We seek the strain along [001] under uniaxial stress at which Ba2HfO4 (I4/mmm) has a volume per atom of 16.306 Å³, within 0.010 Å³. The answer comes from PBEsol calculations in VASP 6.6.1. Only the settings -3, -2, -1 and 0 % are available for runs.

First, a run at -3 %. It gives 16.232 Å³.

The current result is too low. Because stretching a crystal usually gives it more volume, the search turned to -2 %, which gave 16.313 Å³. This is within the tolerance, and the search ends.